**Determination of the biaxial strain in the (0001) plane that gives La2CdMoO6 (R-3) a specified density**

The search concerns La2CdMoO6 (R-3) and asks which biaxial strain in the (0001) plane brings its density to 6.81 g/cm³, within 0.01 g/cm³. The answer is obtained from MACE-MPA-0 calculations in MACE 0.3.16. Calculations are available only at -3, -2, -1 and 0 %.

At 0 %, the starting point, the calculation gives 6.74 g/cm³.

Because stretching a crystal usually lowers its density, a value that is too low points to −1 % as the next setting. This run gives 6.81 g/cm³.

This lies within the tolerance, and no further runs are required.